The mean nearest-neighbour distance of crystals of space group Cm: picking a crystal that meets a target

We are looking for a mean nearest-neighbour distance of 2.527 Å, within 0.030 Å, among 8 crystals of space group Cm. The mean nearest-neighbour distance is calculated for one crystal at a time, with PBE in VASP. The table below gives the mean atomic mass of each candidate, which is known beforehand.

| candidate | mean atomic mass (u) |
|---|---|
| Cu4AgRh | 77.49 |
| CsKH4SO5 | 24.01 |
| Zn3CdO4 | 46.57 |
| Zn5Se2S3 | 58.10 |
| Y2VGaO7 | 37.32 |
| AlIn3As2P2 | 72.90 |
| CdHgSn3Se5 | 106.40 |
| Li2TaNbO6 | 38.37 |

Earlier results for crystals of space group Cm show that those with a higher mean atomic mass mostly have a larger mean nearest-neighbour distance. We use this to guide the choice. As a first try we take CsKH4SO5. The calculated mean nearest-neighbour distance is 1.493 Å. Being below the target, the result points to a higher mean atomic mass. For Cu4AgRh (mean atomic mass 77.49 u), the calculation gave 2.582 Å. A linear estimate from the last two results suggests a mean atomic mass of roughly 74.79 u. We take AlIn3As2P2, whose mean atomic mass of 72.90 u is nearest, and get 2.516 Å. So this crystal is the one we were looking for.